At which biaxial strain in the (010) plane does Mg2Zn3O5 (Imm2) have a mean nearest-neighbour distance of 1.979 Å, within 0.001 Å? We answer this question with PBEsol calculations in VASP. We can only run the calculations at 0, +1.2, +2.4 and +3.6 %.

We start at 0 % and obtain 1.970 Å.

So far the result is too low. We know that stretching a crystal usually moves its atoms apart. This points to +1.2 %, which yields 1.979 Å. This lies within the tolerance of the target, so the search ends after two runs.